# A crystal with the wanted effective electron mass, picked from crystals of space group Cm

Which of these 14 crystals of space group Cm has an effective electron mass of 0.262 mₑ, give or take 0.010 mₑ? We work through them one by one with LAK runs in VASP 6.6.1. Before these calculations, all structures had been relaxed with r2SCAN.

From earlier calculations we already know the band gap for every candidate. Here they are:

\begin{tabular}{lr}
\hline
candidate & band gap (eV) \\
\hline
Cd6Te4SeS & 0.959 \\
Zn2Cd3HgTe6 & 0.948 \\
Cd3HgPb2Te4Se2 & 1.257 \\
CaZn3O4 & 1.959 \\
MgCd4HgS6 & 1.806 \\
MgCd4HgSe4S2 & 1.443 \\
Hf2Sn2TeS7 & 0.388 \\
Al2InBAs4 & 0.472 \\
Cd4TeSe2S & 1.020 \\
Al2InBP4 & 1.031 \\
PbSb2S3O3 & 2.543 \\
YSc4InN6 & 1.051 \\
Al2InBN4 & 2.847 \\
Ga5InSb5As & 0.396 \\
\hline
\end{tabular}

For crystals of space group Cm, past results show band gap and effective electron mass mostly rising together: a larger band gap, a larger effective electron mass. That steers the search.

The first run is Cd6Te4SeS, giving 0.115 mₑ.

Below target. Next is MgCd4HgSe4S2, with a larger band gap (1.443 eV). Result: 0.145 mₑ.

That falls short. Trying a larger band gap with MgCd4HgS6 (1.806 eV) gives 0.192 mₑ.

Going by a linear estimate, the target sits at a band gap of about 2.347 eV. We ran PbSb2S3O3 (2.543 eV), the closest left, and got 0.775 mₑ.

The linear estimate points to a band gap of about 1.894 eV. Closest among the rest is CaZn3O4, with 1.959 eV. Result: 0.265 mₑ.

This is the crystal we were looking for, found after five runs.